Which of 13 crystals with the spinel structure has a transverse speed of sound of 3.9 km/s, within 0.1 km/s? We calculate the transverse speed of sound with PBEsol in VASP, one candidate at a time. The table lists the mean atomic mass of each candidate, which we already know.

```
candidate  mean atomic mass (u)
ZnAl2O4                   26.19
ZnIn2O4                   51.29
MgGa2O4                   32.54
Mg2SiSe4                  56.08
SiSn2N4                   45.93
Ga2CdS4                   54.30
MgAl2O4                   20.32
ZnGa2O4                   38.40
MgAl2Se4                  56.31
Zr2SiN4                   38.08
La2CdS4                   74.07
SiSn2O4                   47.07
Li2MoO4                   24.83
```

Earlier results on crystals with the spinel structure point to a trend: where the mean atomic mass is higher, the transverse speed of sound is mostly lower. This trend guides the choice.

Our first choice, ZnIn2O4, yields 3.0 km/s. The result falls short, so we pick ZnGa2O4, whose mean atomic mass is lower at 38.40 u. We obtain 3.6 km/s. The last two results, on a straight line, place the target at a mean atomic mass near 31.96 u. MgGa2O4 lies closest with 32.54 u and gives 3.9 km/s. With this crystal the search is complete after three runs, since it is the one we are looking for.